For LaYAl2O6 (I-42m) I look for the strain along [100] under uniaxial stress that brings the volume per atom to 10.54 Å³ within 0.01 Å³. The runs are PBEsol calculations done in Quantum ESPRESSO. Only the settings -1.6, -0.8, 0, +0.8 and +1.6 % are open to calculation.

The run at 0 % comes first and gives 10.45 Å³. With the value too low at this point, I use the fact that stretching a crystal usually gives it more volume. Accordingly I run +1.6 % next, which gives 10.54 Å³. This result lies close enough to 10.54 Å³, and the search ends after two runs.